At which uniaxial strain along y does the band gap of TlCdBr3 (cubic perovskite) reach 1.45 eV, within 0.01 eV? Calculations with r2SCAN in the unnamed plane-wave code answer this. Runs can only be done at 0, +0.71, +1.99 and +4.4 %.

Starting at 0 %, the calculation gives 1.52 eV.

An end setting was tried first, and the value it gave lies above the target. The remaining candidates are therefore all on one side. +1.99 % is next and yields 1.45 eV.

That meets the target within the tolerance, so the search finishes with two runs.